At which biaxial strain in the (110) plane does the strain normal to the plane of LaEuP2O8 (I-4m2) hit 1.6 %, within 0.3 %? We find out by running PBEsol calculations in VASP. The settings available for runs are -2, -1, +1 and +2 %, and only those.

We start at +1 % and get -1.6 %. So far the result is too low. We know that a crystal that is stretched in a plane usually gets thinner across it, so that points to -1 % as the next setting. It gives 1.5 %. Close enough to the target of 1.6 %, so we are done after two runs.